The task is to find one of 10 crystals with the cubic perovskite structure that contain fluorine whose static permittivity is 6.96, within 0.30. The static permittivity is obtained from calculations with PBEsol in VASP, made for a single candidate at a time.

The band gap of each candidate is already known from earlier calculations and is listed in the following table.

| candidate | band gap (eV) |
|---|---|
| CsCaF3 | 7.1 |
| RbZnF3 | 3.6 |
| CsCdF3 | 3.2 |
| CsZnF3 | 3.7 |
| CsHgF3 | 0.5 |
| CsMgF3 | 6.9 |
| BaLiF3 | 6.6 |
| KMgF3 | 7.1 |
| RbMgF3 | 7.2 |
| KZnF3 | 3.6 |

Earlier results for crystals with the cubic perovskite structure that contain fluorine show that those with a larger band gap mostly have a lower static permittivity. This guides the choice among the candidates.

A first calculation, for CsHgF3, gives 15.01. The value is above the target, and the next candidate is therefore CsMgF3, whose band gap of 6.9 eV is larger. Its result is 7.24. That agrees with 6.96 within the tolerance, so this crystal is the one we were looking for.